Out of 11 crystals of three elements, I wanted one whose elastic constant C12 came to 44.6 GPa within 4.0 GPa. I ran r2SCAN calculations in VASP, one candidate after another. The mean nearest-neighbour distance of each candidate was already known from earlier calculations:

```
candidate              mean nearest-neighbour distance (Å)
SrNi2O6 (P-31m)                                     1.9056
Ga3SbP2 (P3m1)                                      2.4012
Cd2TeS (R3m)                                        2.6246
In3SbP2 (P3m1)                                      2.5988
In2BiSb (P-4m2)                                     2.8700
CaNb2O6 (Fm-3m)                                     2.0773
HfTiC2 (P4/mmm)                                     2.2452
Al4SbAs3 (P-43m)                                    2.4990
MgHgO2 (R-3m)                                       2.0246
BaMgGe (half-Heusler)                               3.1832
Cd2HgTe3 (P3m1)                                     2.8407
```

Among crystals of three elements, earlier results showed mean nearest-neighbour distance and elastic constant C12 mostly moving in opposite directions: a larger mean nearest-neighbour distance usually meant a lower elastic constant C12. This guided the choice.

1. The first candidate was HfTiC2, and its elastic constant C12 came out as 137.8 GPa.
2. The result was above the target, so the next candidate needed a larger mean nearest-neighbour distance. I chose BaMgGe (3.1832 Å), which gave 12.0 GPa.
3. A straight line through the last two results put the target at a mean nearest-neighbour distance of about 2.9401 Å. Of the crystals left, In2BiSb came nearest (2.8700 Å), and it gave 19.9 GPa.
4. Too low, so I moved to a smaller mean nearest-neighbour distance and tried Cd2TeS, whose mean nearest-neighbour distance is 2.6246 Å. The result was 29.2 GPa.
5. The result was below the target, so the next candidate needed a smaller mean nearest-neighbour distance. I chose Ga3SbP2 (2.4012 Å), which gave 40.0 GPa.

After five runs, I stopped the search with nothing found. The target was 44.6 GPa. The results and the search rule put the wanted mean nearest-neighbour distance between 2.2452 Å and 2.4012 Å, and no candidate left untried had a mean nearest-neighbour distance there. The nearest we got was Ga3SbP2, with 40.0 GPa.